This search varies the pressure for Ba2TaSbO6 (Fm-3m) until its minimum direct gap comes within 0.020 eV of 1.608 eV. Each run uses PBE in CP2K. The geometries are those relaxed beforehand with LDA. Runs are possible only at 0, 2.5, 5 and 10 GPa.

At 0 GPa, the first result is 1.787 eV. The opening run takes an extreme setting. Its value comes out too high, so only the settings on one side stay in play. Next is 5 GPa, which gives 1.618 eV. With this result inside the tolerance, the search ends. It takes two runs in all.